The share of Ga replaced by In at which AlGa3O6 (R3) reaches a target Debye temperature

Which share of Ga replaced by In gives AlGa3O6 (R3) a Debye temperature of 598 K, within 9 K? We address this with PBEsol calculations in the unnamed plane-wave code. Calculations are available only at 0, 33.3, 66.7 and 100 %.

The initial setting is 66.7 %. It yields 548 K. The result lies below the target. A second run at 0 % is needed to find the direction. It yields 673 K. We draw a straight line through the last two results. It reaches the target at about 40 %. At 33.3 %, the nearest option, we obtain 599 K. It matches 598 K within the tolerance. The search ends after three runs.